There are 8 crystals of the Cu3Au type that contain lead to choose from, and the goal is a formation energy of 0.238 eV/atom within 0.020 eV/atom. Candidates are calculated in turn with PBEsol in GPAW 26.7.0. Earlier calculations already provide the volume per atom of all candidates:

| candidate | volume per atom (Å³) |
|---|---|
| Nb3Pb | 18.6 |
| Zn3Pb | 18.8 |
| Ir3Pb | 15.9 |
| YPb3 | 27.6 |
| MgPb3 | 27.8 |
| LaPb3 | 29.0 |
| NaPb3 | 28.4 |
| ZnPb3 | 26.7 |

Among crystals of the Cu3Au type that contain lead, a larger volume per atom has mostly gone with a lower formation energy in earlier results, so the next candidate is chosen accordingly.

The first candidate is ZnPb3, with a formation energy of 0.146 eV/atom. Since the value falls short, a candidate with a smaller volume per atom comes next. That is Zn3Pb (18.8 Å³), which gives 0.233 eV/atom. That result is within the tolerance of the target, so this is the crystal the search was after.